Our goal: tune the biaxial strain in the (001) plane until the volume per atom of HfSn3O8 (Cmmm) comes to 12.50 Å³, to within 0.01 Å³. Each run is a PBE calculation done in VASP 6.6.1. The settings we can run are -1.5, -1, -0.5 and 0 %, and those are the only ones available to us.

Starting at 0 %, we get 12.66 Å³. Here the physics tells us where to go: stretching a crystal usually gives it more volume. Our value is too high, so we step to −1 % and get 12.50 Å³. That is within the tolerance of the target, so the search ends here.